### Choosing among crystals that contain arsenic by effective electron mass

In this exercise, the effective electron mass of 11 crystals that contain arsenic is calculated one candidate at a time, using WC in FLEUR, until one comes within 0.02 mₑ of 0.29 mₑ. The geometries come from an earlier relaxation with PBEsol.

Earlier calculations give the band gap of each candidate, as listed in the table below.

```
candidate              band gap (eV)
TiCoAs (half-Heusler)          1.356
NaLi2As (Heusler)              1.097
Al3Sb2As (P3m1)                0.377
ScAlAs2 (P3m1)                 1.459
Ca2AsCl (P3m1)                 1.700
CaZn2As2 (P-3m1)               0.420
Al5As3P2 (R3m)                 1.196
Ca2AsCl (R-3m)                 1.227
GaAs (zinc blende)             0.353
KAsS2 (R-3m)                   1.041
CaBe2As2 (P-3m1)               0.592
```

Previous work on crystals that contain arsenic shows that a larger band gap mostly comes with a larger effective electron mass, which gives us a sensible order in which to try the candidates.

The search begins with Ca2AsCl (R-3m), for which the result is 0.44 mₑ.

This is too high, so the next candidate should have a smaller band gap: Al5As3P2, with 1.196 eV. It gives 0.32 mₑ.

To bring the value down, we pick a crystal with a smaller band gap: KAsS2, at 1.041 eV. This gives 0.22 mₑ.

The last two results, joined by a straight line, point to a band gap near 1.149 eV. We therefore try NaLi2As (1.097 eV), the nearest remaining candidate, and obtain 0.29 mₑ.

This is the crystal we were looking for, so the search stops here.